To find at which share of Ti replaced by Ge the lattice parameter a of TiO2 (P6_3/mmc) comes to 5.870 Å, within 0.010 Å, we ran calculations with WC in SIESTA. The available settings are limited to 0, 25, 50, 75 and 100 %, and no runs are possible between or beyond them.

The search begins at 0 %. The result is 5.906 Å.

The starting setting sat at the edge of what is available, and the value it produced is too high. That leaves only settings on one side. Running 50 % next gives 5.802 Å.

A straight line through the last two runs reaches the target at about 17 %. The nearest available setting is 25 %, which gives 5.850 Å.

Since 0 % and 25 % are adjacent settings and their results enclose 5.870 Å without meeting the tolerance, no setting satisfies the search. The nearest result, 5.850 Å, belongs to 25 %. Linear interpolation between the two results suggests about 16 % for 5.870 Å.